## Screening crystals of space group Pmm2 that contain oxygen by density

Among 12 crystals of space group Pmm2 that contain oxygen, one with a density of 4.704 g/cm³ (tolerance 0.200 g/cm³) is sought. Each candidate is calculated separately, PET-OMat-S in UPET 0.3.1. Known mean atomic mass of each candidate:

```
candidate     mean atomic mass (u)
BaZr2PbO6                    62.30
TiAlSb2O6                    41.44
Ta2O5                        63.13
TaFePb2O6                    74.72
WMoO6                        46.97
V2O5                         25.98
TiWO5                        44.53
ZrHf2TiO8                    52.01
Li2AgAuPd2O4                 59.56
VPb2SbO6                     68.31
Hf2WGeO8                     61.79
Nb2O5                        37.97
```

For crystals of space group Pmm2 that contain oxygen, earlier results link mean atomic mass and density: where the mean atomic mass is higher, the density is mostly higher as well. This sets the order of the search.

First candidate: VPb2SbO6, density 8.410 g/cm³. Too high, so a crystal with a lower mean atomic mass is next: Nb2O5 (mean atomic mass 37.97 u). It gives 4.834 g/cm³. This crystal is the one that was looked for, and the search ends.